This workflow looks for the strain along [001] under uniaxial stress that brings the volume per atom of In2Cu2Te3S (C2) to 28.625 Å³, with a tolerance of 0.010 Å³. The calculations use PET-OMat-S in UPET 0.3.1. Calculations are possible at 0, +0.8, +1.6 and +2.4 %. Settings in between these values are not covered.

The starting point is 0 %, and the result there is 28.548 Å³. A result that is too low can be corrected with a known relation, namely that stretching a crystal usually gives it more volume. Following it, the search continues at +1.6 %, which gives 28.645 Å³.

The target lies between the results at 0 % and +1.6 %, so the next run is at +0.8 %, between the two. It gives 28.595 Å³. Since +0.8 % and +1.6 % are neighbours among the available settings and their results bracket 28.625 Å³ without either being within the tolerance, no setting satisfies the search. The best available is +1.6 %, at 28.645 Å³. Linear interpolation gives about +1.28 % for the target.